The task is to find, among 11 crystals of space group C2 that contain oxygen, one with a band gap of 3.87 eV within 0.10 eV. Candidates are calculated one after another using PBEsol in GPAW 26.7.0. The geometries come from an earlier relaxation with PBE. The following table gives the known mean atomic mass for each candidate.

| candidate | mean atomic mass (u) |
|---|---|
| B3BiO6 | 34 |
| NaYC2O6 | 23 |
| ZrSi2O6 | 27 |
| YAlSi2O7 | 26 |
| ScGaSi2O7 | 26 |
| GePb2O6 | 65 |
| TiSi2O6 | 22 |
| Li2HfWO6 | 47 |
| YInGe2O7 | 42 |
| HfSi2O6 | 37 |
| Au2SbAsO8 | 60 |

For crystals of space group C2 that contain oxygen, previous calculations suggest that as the mean atomic mass rises, the band gap tends to fall. We choose the next candidate on that basis. First, Li2HfWO6 is calculated, giving a band gap of 3.39 eV. The value lies below the target, and the next choice is therefore YInGe2O7, with a lower mean atomic mass of 42 u. Its result is 2.68 eV. This result for YInGe2O7 goes against the rule of thumb, moving away from the target. The mean atomic mass is evidently not the only factor, so the search goes on. Since the value is too low, we try ZrSi2O6, whose mean atomic mass is lower at 27 u. The result is 5.09 eV. The last two results, joined by a straight line, point to a mean atomic mass near 35 u. We therefore try B3BiO6 (34 u), the nearest remaining candidate, and obtain 3.87 eV. That matches the target of 3.87 eV within the tolerance, and the search is complete after four runs.